Reaching a target mean nearest-neighbour distance in Na2LiF3 (P-3m1) by adjusting the biaxial strain in the (0001) plane

For Na2LiF3 (P-3m1), the aim is a mean nearest-neighbour distance of 2.214 Å, within 0.002 Å. The biaxial strain in the (0001) plane is varied, and each setting is calculated with PET-OMAD-S in UPET 0.3.1. The accessible settings are limited to -2, -1, 0, +1 and +2 %.

At 0 %, the first calculation gives 2.201 Å.

Because stretching a crystal usually moves its atoms apart, the search can respond to a value that is too low in a definite way. It continues with +1 %. That run gives 2.213 Å.

With this value the target is reached within the tolerance. The search is complete.